For Li3InSe2 (Cmme), I determine with PBEsol calculations in GPAW 26.7.0 the pressure at which the volume per atom comes to 26.22 Å³ within 1.00 Å³. The settings available to me were 0, 0.5, 1 and 1.5 GPa, and I have no results in between.

The initial run at 0 GPa gives a value of 29.41 Å³. At this point my result was too high. It is known that pressure lowers the volume per atom, so the next setting I chose was 1 GPa, and it yielded 23.61 Å³. Following a straight line through the last two runs, the target should lie near 0.55 GPa. The nearest available setting, 0.5 GPa, gives 24.00 Å³. Neither 0 GPa nor 0.5 GPa reaches 26.22 Å³ within the tolerance, although these neighbouring settings enclose it. I therefore report 0.5 GPa, whose result of 24.00 Å³ is the closest. From a linear interpolation between the two results, the target would be met at about 0.29 GPa.